Searching among crystals that contain germanium for a target mean nearest-neighbour distance

Which of these 12 crystals that contain germanium has a mean nearest-neighbour distance of 2.35 Å, give or take 0.03 Å? We work through them one by one with r2SCAN runs in VASP.

For guidance, the mean atomic mass of each candidate, already known:

```json
[
  {"candidate": "VW3Si7Ge (Cm)", "mean atomic mass (u)": 72.6},
  {"candidate": "SiGe2C (Pmn2_1)", "mean atomic mass (u)": 46.3},
  {"candidate": "TaSiGe (P3_212)", "mean atomic mass (u)": 93.9},
  {"candidate": "Ge2Sn2TeSe3 (Cm)", "mean atomic mass (u)": 93.4},
  {"candidate": "CsRbGe2Br6 (Pm)", "mean atomic mass (u)": 84.3},
  {"candidate": "Hf2SiGe (Pmc2_1)", "mean atomic mass (u)": 114.4},
  {"candidate": "GeSn14C (F-43m)", "mean atomic mass (u)": 109.2},
  {"candidate": "GeSe2 (I-42d)", "mean atomic mass (u)": 76.9},
  {"candidate": "AlCo2Ge2 (P-3m1)", "mean atomic mass (u)": 58.0},
  {"candidate": "ZnGa2GeO6 (P-6m2)", "mean atomic mass (u)": 37.3},
  {"candidate": "MgCu2GeSe4 (I-4)", "mean atomic mass (u)": 67.5},
  {"candidate": "HfSi2GeTe8 (P3m1)", "mean atomic mass (u)": 110.7}
]
```

The choice is guided by earlier results for crystals that contain germanium, where a higher mean atomic mass mostly came with a larger mean nearest-neighbour distance.

Run 1 is HfSi2GeTe8, and the mean nearest-neighbour distance comes out as 2.54 Å.

Too high, so we chose Ge2Sn2TeSe3, with a lower mean atomic mass of 93.4 u. It gives 2.74 Å.

Not what the rule of thumb predicted: Ge2Sn2TeSe3 is further off. Mean atomic mass isn't everything here. On to the next. Since the value exceeds the target, the next candidate is AlCo2Ge2, whose mean atomic mass is lower at 58.0 u. Its result is 2.37 Å.

That matches 2.35 Å within the tolerance, so this is our crystal.